### Search over pressure for a target volume per atom of Fe5Co2Ni2Pd (P4/mmm)

This search looks for the pressure at which Fe5Co2Ni2Pd (P4/mmm) reaches a volume per atom of 11.73 Å³, within 0.02 Å³. I ran the calculations with PBE in GPAW. In this setup, runs are possible only at 0, 2, 4 and 6 GPa.

I began with a run at 4 GPa, which gave 11.83 Å³.

So far the result is too high. It is known that pressure lowers the volume per atom. On that basis I continued with 6 GPa, which gave 11.72 Å³. The result lies within the tolerance of the target, so no further runs are needed.